## Target effective hole mass of WMoS4 (P-6m2): determination of the biaxial strain in the (0001) plane

At which biaxial strain in the (0001) plane does the effective hole mass of WMoS4 (P-6m2) reach 0.63 mₑ, within 0.01 mₑ? Calculations with PBE+D3(BJ) in GPAW answer this. The choice of setting is restricted to -2.4, -1.2, 0, +1.2 and +2.4 %.

At 0 %, the first result is 0.67 mₑ. Too high, with no direction known from one run. A second run at −2.4 % gives 0.80 mₑ. The last two runs, joined by a straight line, reach the target at about +0.7 %. The run at +1.2 %, the nearest setting, yields 0.63 mₑ. This meets the target within the tolerance, and no further runs are needed.